The band gap of Ga5In3Se8 (single layer) as a function of biaxial strain in its plane

Using HSE06@PBE in GPAW, we search for the biaxial strain in its plane that gives Ga5In3Se8 (single layer) a band gap of 2.918 eV, within a tolerance of 0.009 eV. The crystal structures had been relaxed beforehand, using LDA. In this set of calculations, runs are possible at -2, -1, 0, +1 and +2 % and nowhere in between.

The first run, at 0 %, gives 2.737 eV. Too low so far. A second run at +2 %, to learn the direction, gives 2.314 eV. From a linear estimate, the target should lie near −0.9 %. The closest setting available is −1 %, giving 2.894 eV. Still short of the target, so we push on to −2 %, which gives 2.917 eV. That is within the tolerance, so the search ends here after four runs.